Among 14 films with (010) faces, one with a density of states near the Fermi level of 0.77 states/eV per atom, within 0.03 states/eV per atom, is sought. Calculations with PBEsol in Quantum ESPRESSO are run one candidate at a time. For each candidate, earlier calculations provide the mean nearest-neighbour distance. These values are given in the table.

| candidate | crystal structure | film | mean nearest-neighbour distance (Å) |
|---|---|---|---|
| PdPtSi2(010) | Pmc2_1 | 12.0 Å | 2.397 |
| HfTiGe2(010) | Amm2 | 3.8 Å | 2.657 |
| La2AuPt(010) | Amm2 | 7.9 Å | 2.897 |
| ZrTiN2(010) | Pmmn | 4.4 Å | 2.112 |
| TaW3(010) | Cmmm | 9.0 Å | 2.704 |
| TaW(010) | Cmm2 | 4.6 Å | 2.652 |
| PtIrSiGe(010) | P2_1/m | 5.4 Å | 2.376 |
| ZrHfMo2C4(010) | C2/m | 4.7 Å | 2.107 |
| NiCu5(010) | Cmmm | 10.6 Å | 2.470 |
| NiCu2Pt(010) | C2/m | 6.6 Å | 2.462 |
| TiWAsP(010) | Imm2 | 9.9 Å | 2.441 |
| ZrTi3N4(010) | C2/m | 4.6 Å | 2.043 |
| TiSi(010) | Pnma | 7.3 Å | 2.435 |
| GeSn2Pb3(010) | Imm2 | 7.0 Å | 2.851 |

Among films with (010) faces, a larger mean nearest-neighbour distance mostly goes with a higher density of states near the Fermi level. This follows from earlier results and guides the search.

We start with TiSi(010), which gives 0.67 states/eV per atom. This is under the target. Next is NiCu5(010), with a larger mean nearest-neighbour distance of 2.470 Å. The result is 0.42 states/eV per atom. Against the rule of thumb, NiCu5(010) gives a value further from the target. The mean nearest-neighbour distance does not tell the whole story. We continue. Since the value is too low, we move to a larger mean nearest-neighbour distance. The candidate is GeSn2Pb3(010) (2.851 Å), which gives 0.63 states/eV per atom. Since the value is too low, we move to a larger mean nearest-neighbour distance. The candidate is La2AuPt(010) (2.897 Å), which gives 0.77 states/eV per atom. This crystal meets the target. The search took four runs.